**The density of Cd3Hg3Se2S4 (Cm) as a function of the strain along [100] under uniaxial stress**

The question here is which strain along [100] under uniaxial stress brings the density of Cd3Hg3Se2S4 (Cm) to 6.516 g/cm³ within 0.005 g/cm³, and we address it with Stillinger-Weber in LAMMPS. Runs were possible at -1.6, -0.8, 0, +0.8 and +1.6 % and at no other settings, which limits the question to these points.

The search opens with a run at -0.8 %, which gives 6.565 g/cm³.

The value so far was too high. Because stretching a crystal usually lowers its density, the next run used +0.8 %, which gave 6.519 g/cm³. This lies within the tolerance, so the search ends here.